The question is at which biaxial strain in the (100) plane the mean nearest-neighbour distance of BaSn2PbO6 (Pmm2) reaches 2.1981 Å, within 0.0010 Å. Calculations with PBE in VASP 6.6.1 answer it. The set of accessible settings is limited to -1, 0, +1 and +2 %.

The first setting is +2 %. It yields 2.2188 Å. Status: the value is too high. Known relation: stretching a crystal usually moves its atoms apart. Next setting: 0 %. Result: 2.2068 Å.

Drawing a straight line through the last two runs puts the target at about -1.4 %. The run is made at -1 %, as close as possible. It gives 2.1982 Å. This matches the target of 2.1981 Å closely enough. The search ends.

The table that follows records each run of the procedure above in its order of execution.

```json
[
  {"strain (%)": 2, "mean nearest-neighbour distance (Å)": 2.2188},
  {"strain (%)": 0, "mean nearest-neighbour distance (Å)": 2.2068},
  {"strain (%)": -1, "mean nearest-neighbour distance (Å)": 2.1982}
]
```